## Matching a desired formation energy within crystals of space group P3m1 that contain sulfur

From a pool of 9 crystals of space group P3m1 that contain sulfur, one candidate at a time is calculated with TPSS in VASP, with the goal of finding a formation energy of −0.5006 eV/atom to within 0.0300 eV/atom. The mean atomic mass, already known for every candidate, is listed below.

| candidate | mean atomic mass (u) |
|---|---|
| MgCd2Se2S | 73.2 |
| Pb2SeS | 131.4 |
| Mg2SeS | 39.9 |
| Zn2SeS | 60.4 |
| Hg2SeS | 128.1 |
| Cd2SeS | 84.0 |
| Hg3TeSeS | 140.1 |
| Cd3TeSeS | 96.0 |
| MgPb2Se2S | 104.8 |

Among crystals of space group P3m1 that contain sulfur, previous calculations show that a higher mean atomic mass generally accompanies a higher formation energy. The selection is informed by this correlation.

We begin with MgCd2Se2S, for which the formation energy is −0.8154 eV/atom.

As this falls short of the target, a crystal with a higher mean atomic mass is chosen next: MgPb2Se2S, with 104.8 u, which gives −0.8320 eV/atom.

With MgPb2Se2S, the result diverges from the target despite the rule of thumb, suggesting that factors other than the mean atomic mass also play a role. The search goes on. With the value too low, a higher mean atomic mass is sought, and Pb2SeS (131.4 u) is selected. It returns −0.4731 eV/atom.

The target is reproduced within the tolerance, and this crystal is accordingly selected.